The question was which of 12 films with (100) faces has a net spin moment per atom of 0.446 μB, within 0.040 μB. We calculated the net spin moment per atom for one candidate at a time with r2SCAN in VASP 6.6.1. All calculations started from structures that had been relaxed with PBEsol. Each candidate's density of states near the Fermi level had been calculated earlier. These values are given below.

```
candidate          crystal structure                     film  DOS within 0.2 eV of the Fermi level (states/eV per atom)
CoCu(100)                       C2/m                    4.0 Å                                                      0.783
Hf3TiTa2Si4(100)                   –  14 Å, Ti at the surface                                                      0.526
Co3Pd(100)                      Imm2                    7.7 Å                                                      0.733
LiMnAs(100)                   P4/nmm                    5.7 Å                                                      0.528
MnCrAl2Ge2(100)                    –   8 Å, Cr at the surface                                                      0.510
FeNi3Pt(100)                       –   7 Å, Pt at the surface                                                      1.031
CoPdGe(100)                   P4/nmm                    7.1 Å                                                      0.549
Cr3SbP2(100)                       –   8 Å, Sb at the surface                                                      0.704
CoNiCu(100)                        –  12 Å, Co at the surface                                                      0.824
Ti3Nb3Se2O10(100)                  –  10 Å, Se at the surface                                                      0.356
FeNi4Pd2(100)                   C2/m                    8.5 Å                                                      0.957
FeNi2Pd2Pt(100)                   C2                    4.3 Å                                                      0.805
```

Earlier results had shown that, for films with (100) faces, the density of states near the Fermi level and net spin moment per atom mostly rise together, a higher density of states near the Fermi level going with a larger net spin moment per atom. This informed the choice. We started with CoCu(100), which gave 0.866 μB. This was too high, so a crystal with a lower density of states near the Fermi level came next: CoPdGe(100), whose density of states near the Fermi level is 0.549 states/eV per atom. It gave 0.431 μB. That matched the target of 0.446 μB, and no further crystals were checked.